Finding the biaxial strain in the (11-20) plane that gives InAs (wurtzite) a wanted strain normal to the plane

At which biaxial strain in the (11-20) plane does the strain normal to the plane of InAs (wurtzite) reach 0.776 %, within 0.070 %? We answer this with PET-OMat-S calculations in UPET. The choice is limited to -1, -0.5, +0.5 and +1 %, the only settings at which runs can be made.

Start with +1 %: the result is −0.664 %. So far the result is too low. We know that a crystal that is stretched in a plane usually gets thinner across it, so we move to +0.5 % and get −0.338 %.

From the last two runs, a linear estimate puts the target at about −1.21 %. At −1 %, the nearest available setting, the result is 0.755 %. That is close enough to the target of 0.776 %, and we are done after three runs.